Search over pressure for CaHf2PbO6 (Amm2): the lattice parameter c should come to 8.0497 Å within 0.0100 Å. Calculations: PBEsol, VASP 6.6.1. Runs are limited to 0, 2.5, 5 and 10 GPa.

The first run, at 0 GPa, gives 8.1349 Å.

Current value: too high. It is known that pressure usually shortens the lattice parameters. This points to 2.5 GPa as the next setting, and it gives 8.0533 Å.

That lies close enough to the target of 8.0497 Å, and the search stops here after two runs.